We look for a crystal among 12 crystals that contain niobium with a density of 5.376 g/cm³, to within 0.300 g/cm³. Each candidate is calculated separately, using r2SCAN in VASP 6.6.1.

Each candidate's mean atomic mass is known in advance. The values are:

```
candidate,structure,mean atomic mass (u)
Na3NbS4,I-43m,36
TaNbVC2,R3m,70
TiNb3CN3,R3m,48
NbS,rock salt,62
HfNbC2,P4/mmm,74
Nb3CN2,C2/m,53
Ti2TaNbCu2Ru2,Pmmm,87
NbW2,I4/mmm,154
ZrNbV2N4,P4/mmm,43
TaNb3O8,Cmmm,49
Zr3NbWMoN6,Cm,61
Ta4Nb2C2N,P1,105
```

The search is guided by a trend seen in earlier results for crystals that contain niobium. Those with a higher mean atomic mass mostly also have a higher density.

The search begins with Zr3NbWMoN6, whose density is 8.800 g/cm³.

Since the value is too high, we pick Na3NbS4, whose mean atomic mass is lower at 36 u. The calculation gives 2.660 g/cm³.

A linear estimate based on the last two results points to a mean atomic mass of about 47 u. The nearest candidate still available is TiNb3CN3, with 48 u. It gives 7.437 g/cm³.

The linear estimate from the last two results is a mean atomic mass of about 43 u. We take ZrNbV2N4, the nearest candidate left with 43 u, and obtain 6.756 g/cm³.

After four runs, the workflow stops without finding a suitable crystal. The earlier results and the search rule point to a mean atomic mass between 36 u and 43 u. No candidate left to try lies in that interval, and the nearest value we obtained was 6.756 g/cm³, for ZrNbV2N4.